**Finding a target mean nearest-neighbour distance among crystals that contain ruthenium**

This page records a search among 12 crystals that contain ruthenium for a mean nearest-neighbour distance of 2.4282 Å, within 0.0200 Å. Each candidate is calculated in turn with PBEsol in VASP. Known values of mean atomic mass for all candidates are given in the following table.

```
candidate     structure  mean atomic mass (u)
Fe2RuBiO6            R3                    52
Ga6CuRu           P-6m2                    73
Co7Ru             Im-3m                    64
Ni3Ir2RuSi3        Amm2                    83
AlRu3              Immm                    83
SrRu2PbO6          Amm2                    59
Ni7Ru             Im-3m                    64
FeCo6RuSi8           R3                    46
Nb2RuN3           P-62m                    55
LaYRu6Si4        P6/mmm                    79
MnCo2Ni4Ru        P-4m2                    64
GaRu3        Cu3Au type                    93
```

The candidates were chosen with the help of a trend seen in earlier results for crystals that contain ruthenium: where the mean atomic mass is higher, the mean nearest-neighbour distance is mostly larger as well. The search is started with Nb2RuN3. Its mean nearest-neighbour distance is found to be 2.1792 Å. With the result below the target, Ga6CuRu is calculated next, as its mean atomic mass of 73 u is higher. This yields 2.5101 Å. Since the value is too high, a lower mean atomic mass is looked for. Co7Ru (64 u) is chosen and gives 2.4331 Å. With this, the sought crystal is found, and no further candidates were calculated.